We want the Young's modulus of InCuO2 (R-3m) to come to 108 GPa, give or take 1 GPa, by changing the share of In replaced by Sc. Each run is a calculation with optPBE-vdW in VASP. Only the following settings are available for runs: 0, 33.3, 66.7 and 100 %.

Starting at 100 %, we find 123 GPa.

The result at the extreme setting exceeds the target, which leaves settings on a single side. Of these, 33.3 % is the next to run, and it returns 100 GPa.

A straight line through the last two runs reaches the target at about 56 %. The nearest available setting is 66.7 %, which gives 108 GPa.

We have reached the target of 108 GPa within the tolerance, which ends the search.